We now ask which of 11 crystals that contain sodium has an effective hole mass of 0.397 mₑ, within 0.030 mₑ. The effective hole mass is calculated with LDA in GPAW, one candidate at a time.

From earlier calculations, the band gap of each candidate is already known. The values are listed below.

| candidate | structure | band gap (eV) |
|---|---|---|
| NaMgSb | P4/nmm | 0.99 |
| CsNaMgSe2 | P-4m2 | 1.33 |
| NaLi2Sb | Heusler | 0.65 |
| Na2In2Se3S | Cm | 1.01 |
| NaLi2P | Heusler | 1.30 |
| NaCaP | P-62m | 1.26 |
| NaGaTe2 | I-42d | 1.47 |
| NaScO2 | R-3m | 4.02 |
| NaGaS2 | I-42d | 2.54 |
| Na3P | P6_3/mmc | 0.51 |
| Na2In2SeS3 | Cm | 1.31 |

Earlier results for crystals that contain sodium show that those with a larger band gap mostly have a larger effective hole mass. We use this to guide the choice of candidates.

We start the search with Na2In2Se3S and obtain 0.614 mₑ.

That lies above the target, so we look for a smaller band gap. The choice is Na3P, whose band gap is 0.51 eV, and the result is 0.254 mₑ.

A linear estimate gives a band gap of about 0.71 eV. Among the remaining candidates, NaLi2Sb comes closest at 0.65 eV. It gives 0.238 mₑ.

The calculation for NaLi2Sb moved away from the target. This shows that the band gap is not the only thing that counts, and we continue. Since the value is too low, the next candidate should have a larger band gap. We take NaMgSb, with 0.99 eV, which gives 0.385 mₑ.

Since this falls within the tolerance, this crystal is the answer, found after four runs.